The aim is to find which of 13 crystals that contain tin has a band gap of 0.815 eV, within 0.100 eV. The band gap is calculated for one candidate at a time with HSE06 in VASP. The crystal structures had been relaxed with PBE before these calculations.

For all candidates the mean atomic mass is known in advance. The values are:

| candidate | structure | mean atomic mass (u) |
|---|---|---|
| LaTaSn2O6 | C2/m | 65 |
| HfGe2SnO6 | P4/mmm | 54 |
| Si4GeSn | Imm2 | 51 |
| ZnGeSnO4 | Pmma | 46 |
| NaLiSn4O6 | P-3m1 | 50 |
| SrGaSnH | P3m1 | 69 |
| MnCu2SnSe4 | Amm2 | 77 |
| GeSnTeSe | P1 | 99 |
| MgSnO3 | R-3 | 38 |
| HfSi2SnO8 | Pmmm | 40 |
| Si3Sn2C5 | P3m1 | 38 |
| RbKSn2O3 | R-3m | 59 |
| TiSi2SnO8 | Pmmm | 29 |

For crystals that contain tin, earlier results indicate that the band gap is mostly smaller when the mean atomic mass is higher. This rule guided the next choice.

The first calculation is for MgSnO3 and gives 4.129 eV. The value is above the target, and MnCu2SnSe4, with a higher mean atomic mass of 77 u, is tried next. It gives 0.000 eV. A straight line through the last two results puts the target at a mean atomic mass of about 69 u. Of the candidates left, SrGaSnH comes nearest, with 69 u, and it gives 0.884 eV. The result matches the target of 0.815 eV, so this is the crystal sought. The search took three runs.